Finding the right biaxial strain in the (001) plane for a target band gap of CuPb2TeO6 (I4/m)

For CuPb2TeO6 (I4/m), which biaxial strain in the (001) plane brings the band gap to 0.724 eV, give or take 0.050 eV? We find out by running r2SCAN+rVV10 in the unnamed plane-wave code. In this set of calculations, runs are possible at -1, 0, +1 and +2 % and nowhere in between.

We start at 0 % and get 1.022 eV. That is too high, and one run cannot tell us which way to go, so we try +1 % next. It gives 0.828 eV. From a linear estimate, the target should lie near +1.5 %. The closest setting available is +2 %, giving 0.557 eV. The target of 0.724 eV lies between the results for +1 % and +2 %, but neither is within the tolerance. The closest is +1 %, with 0.828 eV. A straight line between the two results would reach the target at about +1.4 %.